**Which of the crystals that contain thallium has the wanted elastic constant C33**

Here the question is which of 11 crystals that contain thallium gives an elastic constant C33 of 106 GPa. A deviation of 3 GPa is allowed. The elastic constant C33 is calculated candidate by candidate, using PET-MAD-S 1.6 in UPET 0.3.1.

The table below shows the formation energy for each candidate. These values come from earlier calculations.

```
candidate	formation energy (eV/atom)
CsTlI2 (P-3m1)	-1.3696
Tl5CuSe8 (P-42m)	-0.2753
CsTlBr2 (P-3m1)	-1.5807
TlCuSeS (P-4)	-0.3290
AlTlBi2 (P4/mmm)	0.1654
Tl3S3N (R3m)	0.0122
Al7Tl (R-3m)	0.1361
TiTlCuN2 (P-4m2)	-0.4054
CsTiTlBr6 (P3m1)	-1.6078
Tl2IBr (P4/mmm)	-0.9769
La2MgTlAg4 (P4/mmm)	-0.2716
```

Earlier results for crystals that contain thallium show a trend. Those with a higher formation energy mostly have a higher elastic constant C33. This guides the choice.

The first calculation is for CsTiTlBr6. It gives an elastic constant C33 of 16 GPa.

The result is below the target. A crystal with a higher formation energy is needed. Al7Tl has a formation energy of 0.1361 eV/atom, and it gives 107 GPa.

The search ends here. This crystal is the one sought.